### Finding the biaxial strain in the (10-10) plane at which InCuO2 (R-3m) reaches a target in-plane stress

At which biaxial strain in the (10-10) plane does the in-plane stress of InCuO2 (R-3m) reach 1.212 GPa, within 0.200 GPa? Runs with PET-OMat-S in UPET 0.3.1 answer this. Runs are restricted to -1, -0.5, +0.5 and +1 %, and the search is confined to these settings.

A first run at -1 % yields -2.549 GPa.

It is known that more stretching needs more tensile stress. Because the current value is too low, the next run used +0.5 % and obtained 1.204 GPa. That result is within the tolerance, and the search stops after two runs.